We sought the pressure at which the product of resistivity and mean free path of TiH2 (fluorite) reaches 10.62 ×10⁻¹⁶ Ω m² within 0.01 ×10⁻¹⁶ Ω m², using r2SCAN calculations in the unnamed plane-wave code. The crystal structures had previously been relaxed with PBEsol. Calculations are available only at the following settings: 0, 2, 4 and 6 GPa.

We began at 6 GPa, which yields 10.44 ×10⁻¹⁶ Ω m². The first run used the extreme setting and returned a value that was too low. This left settings on a single side of it, of which 4 GPa was tried next. The result was 10.54 ×10⁻¹⁶ Ω m². Drawing a straight line through the two most recent runs gives an estimate of about 2.4 GPa. The nearest setting available is 2 GPa, which yields 10.62 ×10⁻¹⁶ Ω m². With the target of 10.62 ×10⁻¹⁶ Ω m² reproduced within the tolerance, the search is complete.